Target: a band gap of 1.433 eV, within 0.060 eV. Candidates: 12 crystals that contain selenium. I calculate them one by one with revPBE+D3(BJ), in CP2K. From previous calculations, the candidates have the following formation energies:

```
candidate       structure  formation energy (eV/atom)
CdHgTeSe             P3m1                      -0.223
Hg5TeSe4            I-4m2                      -0.096
GaInSe2             P-6m2                      -0.511
ZnCd3Hg2Se5S         P3m1                      -0.416
Zn5CdSeS5            P3m1                      -0.833
Zn5TeSe4            I-4m2                      -0.577
Ba2Ag2SeC           P-6m2                      -0.019
Mg5TeSe4            I-4m2                      -1.070
Cd4SeS3             P-43m                      -0.683
TeSe          zinc blende                       0.603
In2Se3               Imm2                      -0.486
Cd2HgSe2S           I-4m2                      -0.460
```

For crystals that contain selenium, I know from earlier results that the band gap is mostly smaller when the formation energy is higher. I pick candidates accordingly.

1. First candidate: Zn5TeSe4. Result: 1.216 eV.
2. Too low a result was obtained, and the next candidate, Cd4SeS3, was picked for its lower formation energy of -0.683 eV/atom. Its result is 1.065 eV.
3. The result for Cd4SeS3 moved away from the target, against the rule of thumb. So the formation energy is not all that counts. I continue. A crystal with a lower formation energy is needed because the last value is too low. The choice falls on Zn5CdSeS5 (formation energy -0.833 eV/atom), which gives 1.415 eV.

Zn5CdSeS5 meets the target with 1.415 eV.